# Minimum direct gap of CdSe (zinc blende) as a function of pressure

The question addressed here is at which pressure the minimum direct gap of CdSe (zinc blende) comes to 0.48 eV, allowing a deviation of 0.01 eV. Calculations with PBEsol, run in Quantum ESPRESSO 7.5, are used to answer it. The settings available for runs are 0, 1, 2, 3 and 4 GPa, and each run uses exactly one of them.

The search begins at 3 GPa, where the result is 0.58 eV. The result is too high, but one run cannot show which way the setting should change, so the next calculation is done at 2 GPa. It gives 0.55 eV. According to a linear estimate based on the last two runs, the target is reached at about −0.3 GPa. The nearest available setting is 0 GPa, where the result is 0.48 eV. With this the search was complete, since the result is within the tolerance.